## The film height of As2Se3 (single layer) as a function of strain along the line at right angles to a shortest lattice vector under uniaxial stress

The question here concerns As2Se3 (single layer): for what strain along the line at right angles to a shortest lattice vector under uniaxial stress is its film height equal to 5.784 Å, within 0.006 Å? I address it with PBE, as implemented in VASP. The available data are limited to the settings -1.2, 0, +1.2 and +2.4 %.

I started the search at -1.2 %, where the value comes out as 5.823 Å. I began at one end of the range of settings, and the result there was too high. All remaining candidates lie on the opposite side, so the second run uses +1.2 %. It gives 5.740 Å. A straight line through the last two runs reaches the target at about -0.1 %. The nearest available setting is 0 %, and there I obtain 5.784 Å. This lies within the tolerance of the target, so I end the search here, after three runs.

Every run mentioned above is listed in the next table, in the sequence in which I carried them out.

\begin{tabular}{lr}
\hline
strain (\%) & height (Å) \\
\hline
-1.2 & 5.823 \\
1.2 & 5.740 \\
0 & 5.784 \\
\hline
\end{tabular}